The question is at which pressure the volume per atom of ScAlGa2O6 (P4/mmm) reaches 10.908 Å³, within 0.030 Å³. I answered it with PBEsol calculations in VASP 6.6.1. We can only run at 0, 3, 6 and 9 GPa, which means the closest match among those is the best we can report.

First run: 0 GPa, giving 11.390 Å³.
The current value is too high, and pressure lowers the volume per atom. That makes 3 GPa the sensible next step. It gave 11.128 Å³.
Drawing a straight line through the last two results puts the target at roughly 5.5 GPa. The closest available setting, 6 GPa, gives 10.900 Å³.
That sits within the tolerance of the target, so no further runs are needed. Total: three runs.